## Tuning the density of Ga2In3As5 (I-4m2) by biaxial strain in the (100) plane

Objective: find the biaxial strain in the (100) plane at which the density of Ga2In3As5 (I-4m2) reaches 5.34 g/cm³ within 0.01 g/cm³. Each run is a PBE calculation in VASP 6.6.1. Runs are available only at the following settings: -1.5, -1, -0.5 and 0 %.

Run 1, at −0.5 %: 5.27 g/cm³. The current result is too low. It is known that stretching a crystal usually lowers its density. Accordingly, −1.5 % is chosen next. Result: 5.34 g/cm³. This is within the tolerance, and the search ends.